The aim was to find which of 11 crystals that contain scandium had a mean nearest-neighbour distance of 2.0635 Å, within 0.0400 Å. The mean nearest-neighbour distance was calculated for one candidate at a time with AM05 in SIESTA 5.4.2.

The table below gives the known mean atomic mass of every candidate.

```
candidate   structure  mean atomic mass (u)
ScV2IN2         P-6m2                  50.3
Li2ScRhO4       P-3m1                  28.2
YSc3GaInN6         Cm                  41.0
ScAlN2           P3m1                  25.0
ScAlO3           C2/m                  24.0
ScAlIn2O6       P-6m2                  39.8
ScF3        ReO3 type                  25.5
Sc2In        P6_3/mmc                  68.2
ScIn3N4         P-43m                  55.7
YScCu2         P4/mmm                  65.2
NaSc2CuTe4     P4/mmm                  85.9
```

Earlier results for crystals that contain scandium showed that those with a higher mean atomic mass mostly had a larger mean nearest-neighbour distance. This trend guided the choice of candidates. The first candidate was NaSc2CuTe4, with a calculated mean nearest-neighbour distance of 2.9081 Å. Above target, so the search moved to a lower mean atomic mass: YSc3GaInN6 (41.0 u) gave 2.2023 Å. A straight line through the last two results put the target at a mean atomic mass of about 32.2 u. Of the remaining candidates, Li2ScRhO4 came nearest (28.2 u) and gave 1.8608 Å. A linear estimate from the last two results placed the target near a mean atomic mass of 35.8 u. The closest candidate left was ScAlIn2O6, at 39.8 u, which gave 2.0107 Å. The search, aimed at 2.0635 Å, stopped with no candidate left to try in the indicated range. The data collected and the rule guiding the search put the mean atomic mass of the wanted crystal between 39.8 u and 41.0 u. The closest value obtained was 2.0107 Å, for ScAlIn2O6.